At which pressure does P3N5 (Imm2) have a lattice parameter b of 12.382 Å? A deviation of up to 0.030 Å is accepted. The search uses PBEsol calculations run in VASP 6.6.1. No runs can be made at settings other than 0, 4, 8 and 16 GPa.

The first setting is 0 GPa. It yields 12.914 Å. The last result was too high. It follows from physics that pressure usually shortens the lattice parameters. The search accordingly proceeds to 8 GPa. The run gives 12.618 Å.

A straight line through the last two runs reaches the target at about 14.4 GPa. The nearest available setting is 16 GPa. It gives 12.376 Å. This matches the target of 12.382 Å closely enough. The search ends.